### Searching crystals that contain silicon for a wanted density

Question: which of these 15 crystals that contain silicon reaches a density of 4.799 g/cm³, within 0.200 g/cm³? We answer it with PBEsol in Quantum ESPRESSO, one candidate per run.

The table below lists the known mean atomic mass of each candidate.

```json
[
  {"candidate": "ZrSiO4 (I4_1/amd)", "mean atomic mass (u)": 31},
  {"candidate": "VNiSi (half-Heusler)", "mean atomic mass (u)": 46},
  {"candidate": "Ti6AlSiC4 (P-6m2)", "mean atomic mass (u)": 33},
  {"candidate": "CrMo2SiN4 (P-6m2)", "mean atomic mass (u)": 41},
  {"candidate": "NiPtSiGe (Pmc2_1)", "mean atomic mass (u)": 89},
  {"candidate": "Si2P2O (Cmc2_1)", "mean atomic mass (u)": 27},
  {"candidate": "VSi2 (P6_422)", "mean atomic mass (u)": 36},
  {"candidate": "HfV2SiO8 (I-4)", "mean atomic mass (u)": 36},
  {"candidate": "Zr2SiPbO8 (I-4m2)", "mean atomic mass (u)": 45},
  {"candidate": "Ni4SiSn3 (Pm)", "mean atomic mass (u)": 77},
  {"candidate": "TiTaSi2Ge2 (C2)", "mean atomic mass (u)": 72},
  {"candidate": "Zr2W3Si4 (C2/m)", "mean atomic mass (u)": 94},
  {"candidate": "TaSiC2 (P6_3mc)", "mean atomic mass (u)": 58},
  {"candidate": "Mg4SiSnO8 (F-43m)", "mean atomic mass (u)": 27},
  {"candidate": "MgScPtSi (P6_3mc)", "mean atomic mass (u)": 73}
]
```

For crystals that contain silicon, earlier results show that a higher mean atomic mass mostly goes with a higher density. We use this to pick the next candidate.

The search begins with CrMo2SiN4, which gives 7.690 g/cm³. Too high. We move to a lower mean atomic mass and choose Si2P2O, whose mean atomic mass is 27 u. The result is 2.477 g/cm³. We draw a straight line through the last two results. It points to a mean atomic mass of about 33 u. The closest remaining crystal is Ti6AlSiC4 (33 u). Its result is 4.473 g/cm³. This is too low. So we pick a crystal with a higher mean atomic mass: VSi2, with 36 u. It gives 4.768 g/cm³. So this crystal is the one we wanted. We stop.